### Setting the volume per atom of Si5Ge3 (Cm) by adjusting the biaxial strain in the (100) plane

The target is a volume per atom of 23.1 Å³ for Si5Ge3 (Cm), with a tolerance of 0.1 Å³, and the setting to be varied is the biaxial strain in the (100) plane. The calculations are done with r2SCAN in GPAW. Only the settings -1.5, 0, +1.5 and +3 % are available for the runs.

As a starting point, a run at 0 % yields 22.1 Å³. Stretching a crystal usually gives it more volume, as is known from physics. With the current value too low, this fixes the side on which the next setting lies, and +3 % was therefore run. Its result was 23.0 Å³. This result lies close enough to the target, so no further runs are needed.